Which of 11 crystals of space group P3m1 that contain nitrogen has a band gap of 1.302 eV? A deviation of up to 0.080 eV is accepted. The band gap is computed with rSCAN in GPAW 26.7.0, for one crystal after another. Before these calculations, the structures had been relaxed with r2SCAN. Each candidate's mean atomic mass is available before the search starts. The values are as follows.

| candidate | mean atomic mass (u) |
|---|---|
| Al3In3As2N4 | 52.6 |
| GaIn5N6 | 60.7 |
| Al3In3Sb2N4 | 60.4 |
| Y2AlInN4 | 47.0 |
| Sc2AlInN4 | 36.0 |
| AlGa4InN6 | 42.1 |
| Al2GaInN4 | 36.8 |
| GaInAsN | 68.4 |
| Al2GaP2N | 33.3 |
| Al5GaN6 | 24.1 |
| Al2PN | 24.7 |

In earlier results for crystals of space group P3m1 that contain nitrogen, the mean atomic mass and the band gap mostly move in opposite directions. Candidates with a higher mean atomic mass are therefore expected to have a smaller band gap. This guides the choice.

GaInAsN is calculated first. It gives 0.000 eV.

This result is too low. The next candidate therefore has a lower mean atomic mass. It is Al3In3As2N4, with a mean atomic mass of 52.6 u. Its result is 0.000 eV.

The value is too low. Sc2AlInN4 is calculated next, because its mean atomic mass of 36.0 u is lower. The result is 2.096 eV.

Fitting a straight line to the last two results gives a mean atomic mass of about 42.3 u. Of the candidates left, AlGa4InN6 is closest, with 42.1 u. It yields 1.281 eV.

Its result matches the target of 1.302 eV within the tolerance. This crystal is the one sought.